The aim was an electron mean free path at 300 K of 32.62 nm for ScAs (rock salt), within 0.20 nm, by adjusting the biaxial strain in the (001) plane. All runs were r2SCAN calculations in the unnamed code. We can run at -2, -1, 0, +1 and +2 %, but not at anything in between or beyond those.

Starting at -2 %, I obtained 32.90 nm.
The first run used a setting at one end of the range, and its result was too high. That leaves only the settings on one side, so I tried 0 % next, which gave 31.25 nm.
The runs at -2 % and 0 % lie on either side of the target. A run at -1 %, between the two, gave 32.15 nm.
So the search ends without a match. The target, 32.62 nm, falls between the results for the neighbouring settings -2 % and -1 %, and neither is within the tolerance. The closest result is 32.90 nm, for -2 %. On a straight line between the two, the target would be met at about -1.6 %.